# Which biaxial strain in the (100) plane gives ZrCu (Cm) the required in-plane stress

The task is to find the biaxial strain in the (100) plane at which the in-plane stress of ZrCu (Cm) reaches -2.7 GPa, within 0.2 GPa. PET-OMAD-S calculations in UPET 0.3.1 provide the answer. We can run calculations only at -2, -1, +1 and +2 %.

A first calculation at +2 % returns 1.7 GPa. The current result is too high, and more stretching needs more tensile stress. The search therefore tries -1 % next and obtains -1.2 GPa.

The straight line through the two latest runs hits the target at about -2.6 %. We take -2 %, the nearest setting, and obtain -2.6 GPa. This is close enough to -2.7 GPa to meet the tolerance, so no further runs follow.